At which biaxial strain in the (001) plane does the strain normal to the plane of Al2CuAg (P2/m) reach 1.52 %, within 0.30 %? Calculations with rev-vdW-DF2 in VASP answer this. Calculations can only be carried out at the following settings: -2.4, -1.2, +1.2 and +2.4 %.

At +1.2 %, the first calculation gives -1.49 %. The value so far is too low. Since a crystal that is stretched in a plane usually gets thinner across it, the next setting to try is -2.4 %, which gives 4.00 %.

A straight line through the last two runs reaches the target at about -0.8 %. The nearest available setting is -1.2 %, which gives 1.47 %. Since this value lies within the tolerance, no further run is needed.